Calculations with PBE+D3(BJ), performed in GPAW, were used to establish at which biaxial strain in the (0001) plane the maximum zone-centre phonon frequency without LO shift of HfSe2 (CdI2 type) came to 237.35 cm⁻¹ within a tolerance of 0.80 cm⁻¹. Runs were possible only at the following settings: -4.5, -3, -1.5 and 0 %.

Starting at 0 %, the calculation gave a value of 220.24 cm⁻¹. Because the opening run sat at an extreme of the range and its result fell short of the target, the search continued from the one side left open. Setting −3 % was tried next and yielded 232.46 cm⁻¹.

A linear estimate put the target at approximately −4.2 %. The closest setting that could be used was −4.5 %, where the result was 237.10 cm⁻¹. The value was within the tolerance, so the search concluded after three runs.